Locating a wanted lattice parameter a among crystals of space group P-43m

This section searches 9 crystals of space group P-43m for one whose lattice parameter a is 6.4421 Å, within 0.0300 Å. Each candidate is calculated in turn with r2SCAN in VASP 6.6.1. The mean atomic mass of each candidate is already known and is listed below.

| candidate | mean atomic mass (u) |
|---|---|
| Ga3InAs4 | 77.96 |
| InB3As4 | 55.87 |
| Ga3BAs4 | 64.96 |
| GaB3As4 | 50.23 |
| CsH4F | 25.99 |
| In4Sb3As | 112.44 |
| Si3N4 | 20.04 |
| Ga4P3N | 48.23 |
| Ga4As3P | 66.83 |

In earlier results for crystals of space group P-43m, a larger lattice parameter a is mostly found together with a higher mean atomic mass. This helps in picking the next candidate. The search starts with CsH4F, which gives a lattice parameter a of 4.9971 Å. This is too low, so a crystal with a higher mean atomic mass is next: Ga3InAs4, whose mean atomic mass is 77.96 u. It gives 5.7811 Å. With the value too low, a candidate with a higher mean atomic mass follows. In4Sb3As, whose mean atomic mass is 112.44 u, gives 6.4496 Å. The crystal therefore meets the condition, and no further candidates need to be checked.